Which of 13 crystals that contain gallium has a minimum direct gap of 1.98 eV, within 0.08 eV? You calculate the minimum direct gap for one candidate at a time with LDA in GPAW. The structures come from an earlier relaxation with PBE, not with the method used here.

The table below lists the mean atomic mass of every candidate, which is already known.

| candidate | mean atomic mass (u) |
|---|---|
| Sc3GaN4 (Pmm2) | 32.6 |
| YSc3Ga2N6 (Pmm2) | 37.3 |
| Al2GaInN4 (P3m1) | 36.8 |
| ScAlGaN3 (P3m1) | 30.6 |
| AlGaInP3 (Imm2) | 50.7 |
| Al3Ga5N8 (P3m1) | 33.9 |
| GaInP2 (Pmn2_1) | 61.6 |
| Al5GaAsP5 (Cm) | 36.2 |
| Zn2Al2GaInO8 (Pm) | 35.5 |
| Al2GaInS6 (Cm) | 43.1 |
| GaAuGeSe4 (I-4) | 93.6 |
| YGaN2 (P3m1) | 46.7 |
| SrScGaO4 (I4mm) | 38.0 |

Past results for crystals that contain gallium guide the search. In these crystals a higher mean atomic mass mostly means a smaller minimum direct gap.

Al2GaInS6 comes first, with a minimum direct gap of 0.70 eV. Since the value falls short of the target, ScAlGaN3 comes next, with a lower mean atomic mass of 30.6 u. It gives 1.95 eV. The value is close enough to 1.98 eV, so this crystal is the answer.